The mean nearest-neighbour distance of Zr4Al2SbP (Pm) should come to 2.65 Å, within 0.01 Å. Calculations in VASP 6.6.1 with PBEsol show at which biaxial strain in the (001) plane this happens. Runs are possible only at -1.5, 0, +1.5 and +3 %.

The first try uses 0 % and yields 2.67 Å. The current result is too high. It is known that stretching a crystal usually moves its atoms apart. This points to -1.5 %, which gives 2.65 Å. With this result inside the tolerance, the search ends. It takes two runs in all.